The task is to find the strain along [001] under uniaxial stress at which FeNi (P4/mmm) has a mean nearest-neighbour distance of 2.473 Å, to within 0.001 Å. Calculations with CHGNet 0.3.0, run in the chgnet package, are used for this. Calculations are available only at the following settings: -1.5, -0.75, 0, +0.75 and +1.5 %.

The first run, at -1.5 %, gives 2.507 Å. An extreme setting was used first, and the value it produced is above the target. Because no setting lies further out, the search proceeds inward to -0.75 %, which gives 2.496 Å. A linear estimate gives about +0.82 %. The next run uses the nearest available setting, +0.75 %, and yields 2.477 Å. Continuing in the same direction, the next run is at +1.5 %, giving 2.470 Å. Neither +0.75 % nor +1.5 % gives a result within the tolerance, although these neighbouring settings bracket the target of 2.473 Å. Of the two, +1.5 % is closer, with 2.470 Å. Interpolating linearly between them gives about +1.18 % for the target.

In order of execution, the runs described above are as follows.

```
strain (%)  mean nearest-neighbour distance (Å)
-1.5                                      2.507
-0.75                                     2.496
0.75                                      2.477
1.5                                       2.470
```